This section searches 12 crystals that contain cobalt for a maximum zone-centre phonon frequency without LO shift of 270.07 cm⁻¹, with a tolerance of 10.00 cm⁻¹. The maximum zone-centre phonon frequency without LO shift of each candidate is computed in turn with UPET at the PET-OMat-S level. From earlier calculations, the mean nearest-neighbour distance of each candidate is known. The values are given in the following table.

```json
[
  {"candidate": "VCoSi", "structure": "half-Heusler", "mean nearest-neighbour distance (Å)": 2.3471},
  {"candidate": "Co4RuSi10", "structure": "I4/mmm", "mean nearest-neighbour distance (Å)": 2.3306},
  {"candidate": "Li3Co2NiO6", "structure": "C2/m", "mean nearest-neighbour distance (Å)": 1.9570},
  {"candidate": "Al3Co2", "structure": "P-3m1", "mean nearest-neighbour distance (Å)": 2.4278},
  {"candidate": "Co2CuAg3Sn2", "structure": "P-4m2", "mean nearest-neighbour distance (Å)": 2.7343},
  {"candidate": "CdFe2Co4Si", "structure": "R-3m", "mean nearest-neighbour distance (Å)": 2.3896},
  {"candidate": "FeCo2Ni", "structure": "Pmm2", "mean nearest-neighbour distance (Å)": 2.4637},
  {"candidate": "NbCo2Pt", "structure": "Heusler", "mean nearest-neighbour distance (Å)": 2.6085},
  {"candidate": "MgCo2Sn2S2", "structure": "C2/m", "mean nearest-neighbour distance (Å)": 2.4081},
  {"candidate": "Ti4AlCoN2", "structure": "P-6m2", "mean nearest-neighbour distance (Å)": 2.2385},
  {"candidate": "CoCu2", "structure": "CdI2 type", "mean nearest-neighbour distance (Å)": 2.5112},
  {"candidate": "Co2Ni2Si3Ge", "structure": "Pm", "mean nearest-neighbour distance (Å)": 2.2941}
]
```

The choice was guided by earlier results for crystals that contain cobalt, in which a larger mean nearest-neighbour distance mostly comes with a lower maximum zone-centre phonon frequency without LO shift. For the first candidate, MgCo2Sn2S2, the result is 462.10 cm⁻¹. Since the value is too high, the next candidate should have a larger mean nearest-neighbour distance. Co2CuAg3Sn2 (2.7343 Å) is chosen and gives 189.52 cm⁻¹. From the last two results, a linear estimate gives roughly 2.6379 Å for the mean nearest-neighbour distance. The candidate left that comes nearest is NbCo2Pt (2.6085 Å). It gives 170.28 cm⁻¹. The value for NbCo2Pt is further from the target than expected from its mean nearest-neighbour distance, which shows that mean nearest-neighbour distance is not all that counts. Since the value is too low, the next candidate should have a smaller mean nearest-neighbour distance. Al3Co2 (2.4278 Å) is chosen and gives 375.18 cm⁻¹. A straight line through the last two results puts the target at a mean nearest-neighbour distance of about 2.5205 Å. Of the crystals left, CoCu2 comes nearest, at 2.5112 Å, and gives 243.31 cm⁻¹. A straight line through the last two results puts the target at a mean nearest-neighbour distance of about 2.4943 Å. Of the candidates left, FeCo2Ni comes nearest, with 2.4637 Å, and it gives 272.19 cm⁻¹. This crystal is therefore the one that was looked for.